We want to find, among 12 films that contain selenium, one whose electron affinity is 3.32 eV to within 0.06 eV. Each candidate is calculated in turn with PBEsol in Quantum ESPRESSO. Earlier calculations already give the band gap of each candidate, as listed in the table below.

```
candidate,crystal structure,film,band gap (eV)
Hg2SeS(110),Pmc2_1,11.0 Å,0.4
Mg3ZnSe4(11-20),R-3m,7.6 Å,1.3
Mg5SeS4(11-20),R3m,8.1 Å,3.0
CaSe(110),rock salt,10.5 Å,1.6
Sn2SeS(11-20),R-3m,8.3 Å,0.7
Cd5Te4Se(100),I-4m2,4.5 Å,1.7
Hf3Se2O4(100),–,"8 Å, Se at the surface",0.8
Pb3TeSeS(100),I4mm,4.4 Å,1.3
Pb4TeSeS2(100),C2/m,14.0 Å,1.1
Zr5Ti5Se2O18(100),–,"10 Å, Se at the surface",2.1
Ge2SnTe2Se(010),Cm,4.2 Å,0.6
Pb5Te4Se(11-20),R-3m,4.5 Å,1.1
```

To pick candidates, we rely on what earlier results for films that contain selenium show: those with a larger band gap mostly have a smaller electron affinity. The first candidate is Ge2SnTe2Se(010), and its electron affinity comes out as 3.98 eV. Because the result is too high, we choose Mg3ZnSe4(11-20) next, whose band gap of 1.3 eV is larger. Its value is 3.89 eV. That is too high, so a crystal with a larger band gap is next: Cd5Te4Se(100), whose band gap is 1.7 eV. It gives 3.65 eV. Fitting a straight line through the two most recent results gives a band gap of about 2.2 eV, and the nearest remaining candidate, Zr5Ti5Se2O18(100) at 2.1 eV, yields 4.80 eV. The result for Zr5Ti5Se2O18(100) moved away from the target, against the rule of thumb, so the band gap is clearly not all that counts. The search continues. Because the result is too high, we choose Mg5SeS4(11-20) next, whose band gap of 3.0 eV is larger. Its value is 3.29 eV. This crystal meets the tolerance, and the search closes after five runs.